**Screening crystals that contain chlorine for a target bulk modulus**

This search looks among 9 crystals that contain chlorine for one whose bulk modulus is 22 GPa within 1 GPa, calculating candidates one by one with PBE+D3(BJ) in the unnamed code.

The table below gives the formation energy of each candidate, taken from earlier calculations.

| candidate | structure | formation energy (eV/atom) |
|---|---|---|
| LuTlAsCl | R3m | -1.1647 |
| MgCl2 | R-3m | -2.0136 |
| Ti2Cd2P3Cl3 | C2/m | -0.6520 |
| CaCdCl4 | P2/m | -1.8697 |
| Cd3Br2Cl4 | P-1 | -1.1626 |
| MgZnCl4 | C2/m | -1.6026 |
| Zn2BrCl3 | P3m1 | -1.1435 |
| Cd2BrCl3 | P3m1 | -1.1722 |
| Nb2Br5Cl3 | Cm | -1.2182 |

The choice of candidates was guided by earlier results for crystals that contain chlorine, in which a higher formation energy mostly came with a higher bulk modulus. We begin with Ti2Cd2P3Cl3, which gives 38 GPa. This is too high, so a crystal with a lower formation energy comes next: CaCdCl4, whose formation energy is -1.8697 eV/atom. It gives 18 GPa. A linear estimate from the last two results places the target near a formation energy of -1.6262 eV/atom, so we take MgZnCl4, the closest remaining candidate at -1.6026 eV/atom, which yields 23 GPa. That places it within the tolerance, and the search concludes after three runs.